## Candidates among crystals of space group R-3m with a prescribed Debye temperature

Which of 13 crystals of space group R-3m has a Debye temperature of 320.89 K, within 20.00 K? The Debye temperature is calculated for one candidate at a time, with PET-OMAD-S in UPET 0.3.1.

Earlier calculations provide the mean nearest-neighbour distance of every candidate. The values are shown below.

| candidate | mean nearest-neighbour distance (Å) |
|---|---|
| HfTiB2 | 2.2927 |
| VMoC2 | 2.0954 |
| AgBiS2 | 2.7455 |
| Sc4GaN5 | 2.2026 |
| InCuO2 | 1.9123 |
| Zn2TeSe | 2.6974 |
| In2TeS | 2.8919 |
| NbW4 | 2.7386 |
| Ti4NbN5 | 2.1100 |
| B6Sb | 1.8081 |
| Mg8Te3Se4S | 2.7676 |
| V2O3 | 1.7579 |
| Zr3Ta2C5 | 2.2633 |

For crystals of space group R-3m, earlier results indicate that the Debye temperature mostly falls as the mean nearest-neighbour distance rises. Candidates were therefore chosen on this basis.

The search begins with Ti4NbN5, which gives 784.16 K. Since the value is too high, a candidate with a larger mean nearest-neighbour distance is chosen. In2TeS (2.8919 Å) gives 188.72 K. A straight line through the last two results puts the target at a mean nearest-neighbour distance of about 2.7183 Å. Of the remaining candidates, NbW4 comes closest (2.7386 Å), and it gives 324.69 K. The target of 320.89 K is matched within the tolerance by this crystal, and the search was closed after three runs.